Searching among crystals that contain zirconium for a chosen transverse speed of sound

To find which of 8 crystals that contain zirconium reaches a transverse speed of sound of 3.67 km/s within 0.08 km/s, candidates are calculated in turn with MACE-MPA-0 in MACE 0.3.16.

Each candidate's mean atomic mass, which is already available, is given in the table below.

```
candidate     structure  mean atomic mass (u)
ZrTaIr2Si2       Pmn2_1                 118.8
ZrNbSiN             R3m                  56.6
Zr2AuRhSn2          R3m                 120.0
Sc7ZrN8           Fm-3m                  32.4
ZrCrSiN3           P3m1                  35.6
Zr3HfTe2S2O4         P1                  69.6
Zr2Hf4C3N3           Cm                  81.2
Zr2HfCN2           I4mm                  66.8
```

Among crystals that contain zirconium, a higher mean atomic mass has mostly gone together with a lower transverse speed of sound in earlier results, and the search uses this as a guide.

We begin with Zr3HfTe2S2O4, for which the calculation gives 2.24 km/s. As the result falls short of the target, we turn to a crystal with a lower mean atomic mass, namely Sc7ZrN8 (32.4 u), which yields 6.01 km/s. A straight line through the last two results puts the target at a mean atomic mass of about 55.5 u. Of the candidates left, ZrNbSiN (56.6 u) comes nearest, and it gave 2.70 km/s. The value is below the target. The next candidate therefore has a lower mean atomic mass: ZrCrSiN3, at 35.6 u, gives 3.66 km/s. This crystal is therefore the one that was looked for, and the search ends here.